Finding the biaxial strain in the (001) plane that gives TiAlCoAg (P4mm) the wanted volume per atom

At which biaxial strain in the (001) plane does the volume per atom of TiAlCoAg (P4mm) come to 14.54 Å³, within 0.01 Å³? Calculations with PBE in CP2K answer this. Runs can only be set up at the following settings: -3.6, -2.4, -1.2 and 0 %.

Starting at −3.6 %, the result is 14.34 Å³. So far the result is too low, and it is known that stretching a crystal usually gives it more volume. The search therefore continues with −2.4 % and obtains 14.44 Å³.

The last two runs, joined by a straight line, point to about −1.2 %. At −1.2 %, the nearest setting available, the result is 14.54 Å³. With this, the result is within the tolerance and we stop after three runs.

For reference, here are the runs just described, listed in the order in which they were done.

| strain (%) | volume per atom (Å³) |
|---|---|
| −3.6 | 14.34 |
| −2.4 | 14.44 |
| −1.2 | 14.54 |